Screening crystals that contain zinc for a target elastic constant C11

This search examines 13 crystals that contain zinc for an elastic constant C11 of 299 GPa, with a tolerance of 9 GPa. Each candidate is calculated individually with PBEsol, using the unnamed plane-wave code.

The candidates and their volume per atom, as known from earlier calculations, are given in the table below.

| candidate | structure | volume per atom (Å³) |
|---|---|---|
| Zn5Cd2Se7 | R3m | 23.922 |
| Mg4Zn3CdTe8 | R3m | 31.353 |
| ZnCuAgSiS4 | I-4 | 18.821 |
| ZnFe3 | Cu3Au type | 11.430 |
| Zn2Ni6C | Fm-3m | 10.392 |
| Zn6TeSeS4 | P3m1 | 21.080 |
| Ac2ZnGe | Heusler | 28.152 |
| ZrZn4Sb2As2 | P4/mmm | 21.767 |
| ZnAu2O4 | I4_1/amd | 14.124 |
| NaZn2AlTe4 | I-42m | 30.679 |
| Mg2Zn3TeSe4 | R3m | 25.007 |
| ZnMoN2 | P6_3/mmc | 9.646 |
| ZnCu2GeSe4 | I-42m | 21.398 |

In earlier results for crystals that contain zinc, the crystals with a larger volume per atom mostly have a lower elastic constant C11. The search makes use of this.

For ZnMoN2, the first candidate, the elastic constant C11 comes out as 530 GPa.

The value is above the target. A larger volume per atom is therefore sought, and ZrZn4Sb2As2 (21.767 Å³) is calculated next, giving 114 GPa.

Drawing a straight line through the two most recent results, one expects the target at a volume per atom of roughly 16.377 Å³. Among those left, ZnAu2O4 (14.124 Å³) is nearest, and its result is 233 GPa.

According to a linear estimate based on the last two results, the target corresponds to a volume per atom of about 9.885 Å³. Zn2Ni6C, at 10.392 Å³, is the closest candidate remaining and gives 295 GPa.

Accordingly, this is the crystal sought, and the search is concluded.